Calculations with MACE-MPA-0 in MACE serve to establish the strain along [0001] under uniaxial stress at which GaTlAsP (P3m1) attains a volume per atom of 25.60 Å³, within 0.02 Å³. The available runs are restricted to the settings -2, -1, 0, +1 and +2 %.

A first calculation at 0 % gives 25.78 Å³. It is known that stretching a crystal usually gives it more volume. With the present value too high, the appropriate next setting is -2 %, and it gives 25.61 Å³. This meets the target within the tolerance, and the search is concluded.